# Choice of the pressure for a wanted minimum direct gap in SrTiO3 (cubic perovskite)

The minimum direct gap of SrTiO3 (cubic perovskite) is to be brought to 2.680 eV, within 0.005 eV. The required pressure is found by runs with r2SCAN, done in VASP. Only the settings 0, 4, 8, 12 and 16 GPa are available for runs.

The search is started at 0 GPa. The result is 2.596 eV. Too low a value was returned by the first run. That run had been made at an extreme setting. For this reason the remaining candidates all lie on one side, and 4 GPa is taken next. The result is 2.630 eV. The target is approached but not reached. A run further on, at 12 GPa, gives 2.683 eV. With this, the tolerance is met after three runs. No further runs are made.

For reference, the runs are tabulated below in the sequence in which they were performed.

| pressure (GPa) | minimum direct gap (eV) |
|---|---|
| 0 | 2.596 |
| 4 | 2.630 |
| 12 | 2.683 |